We ask at which biaxial strain in its plane the band gap of ZrPtTe2Se2 (single layer) reaches 0.667 eV, within 0.020 eV. r2SCAN calculations in GPAW answer this. Calculations are available only at -1.5, 0, +1.5 and +3 %.

Run one uses -1.5 % and gives 0.285 eV. The search began at an end of the available settings. That result falls short of the target. The next candidate is 0 %, on the only side left. It yields 0.426 eV. A straight line through the last two points meets the target near +2.6 %. We take +3 %, the nearest setting, which gives 0.659 eV. At +3 %, the result is 0.659 eV. This is within the tolerance. The search needed three runs.